At which biaxial strain in the (0001) plane does the mean nearest-neighbour distance of GeTe (R3m) reach 2.849 Å, within 0.002 Å? We answer this with SCAN calculations in GPAW 26.7.0. Only -0.8, 0, +0.8 and +1.6 % are available as settings for the runs.

At +1.6 %, the first calculation yields 2.861 Å. With the value too high, we turn to 0 %, because stretching a crystal usually moves its atoms apart. This run gives 2.836 Å. A straight line through the last two points meets the target at roughly +0.83 %. At +0.8 %, the nearest setting, we get 2.848 Å. This lies within the tolerance, so the search stops here after three runs.

All runs from this page appear in the following table in the order in which they were made.

| strain (%) | mean nearest-neighbour distance (Å) |
|---|---|
| 1.6 | 2.861 |
| 0 | 2.836 |
| 0.8 | 2.848 |